### Searching crystals of space group P4/mmm for a target formation energy

The target is a formation energy of -0.468 eV/atom, within 0.100 eV/atom. There are 12 crystals of space group P4/mmm to choose from. Candidates are calculated one by one, using PBEsol in SIESTA 5.4.2.

Earlier calculations give the mean nearest-neighbour distance of each candidate. The table lists them.

```
candidate	mean nearest-neighbour distance (Å)
HfNbPb2O6	2.20
BaAl2SnO6	2.02
AgHg2N	2.24
RbZn4As3	2.65
La2HfPbO6	2.25
LiInO2	2.01
Ti2SnPbS6	2.55
ScAlN2	2.15
SrZrAl2O6	1.98
Ba2TiPbO6	2.18
BaSrTa2O6	2.18
CsSn4As3	3.04
```

Earlier results for crystals of space group P4/mmm show a trend. Those with a larger mean nearest-neighbour distance mostly have a higher formation energy. This guides the choice. BaAl2SnO6 is calculated first. The result is -2.395 eV/atom. The result is below the target. A crystal with a larger mean nearest-neighbour distance is needed. Ti2SnPbS6 has a mean nearest-neighbour distance of 2.55 Å, and it gives -0.880 eV/atom. A linear estimate from the last two results gives a mean nearest-neighbour distance of about 2.69 Å. RbZn4As3 is nearest among those left. Its mean nearest-neighbour distance is 2.65 Å, and it gives -0.235 eV/atom. The search ends here without a match. The results so far and the guiding rule place the wanted mean nearest-neighbour distance between 2.55 Å and 2.65 Å. No untried candidate falls in that range. The closest result came from RbZn4As3, with -0.235 eV/atom.